A crystal with a wanted Young's modulus among crystals that contain gallium

The task is to find, among 15 crystals that contain gallium, a crystal whose Young's modulus is 75.14 GPa within 5.00 GPa. Each candidate is computed in turn with PET-OMat-S in UPET.

Before starting, we collect the volume per atom of each candidate from earlier calculations in a table.

```
candidate             volume per atom (Å³)
Ga2InP3 (P3m1)                      22.696
Ga6Sb3As2P (P31m)                   26.384
GaB3Sb2AsP (Pm)                     17.642
VGaC2 (P6_3mc)                      12.100
AlGa3In2Sb6 (Cm)                    32.207
AlGa2In2As2P3 (Cm)                  24.046
GaIn3SbAs3 (R3m)                    29.741
AlGa6SbAs6 (Cm)                     24.663
GaBPN (Pmn2_1)                      11.905
GaInAsN (Cm)                        19.474
SrGaNi2Si (I4mm)                    17.632
Al2Ga2AsP3 (Pmm2)                   21.526
LaYGa4Rh6 (P6/mmm)                  17.575
Ga3Fe3Co4Ni2 (P-3m1)                11.798
Y2ScGaN4 (P-42m)                    15.667
```

Here we rely on earlier results for crystals that contain gallium, in which a larger volume per atom mostly goes together with a lower Young's modulus. The first candidate is VGaC2, whose Young's modulus comes out as 134.81 GPa. To bring the result down, the search picks a crystal with a larger volume per atom: GaB3Sb2AsP (17.642 Å³). It gives 151.54 GPa. Against the rule of thumb, the result for GaB3Sb2AsP moved away from the target, so volume per atom is not all that counts. The search continues. To bring the value down, Ga6Sb3As2P is calculated (volume per atom 26.384 Å³, larger): 76.93 GPa. With this crystal the search ends after three runs.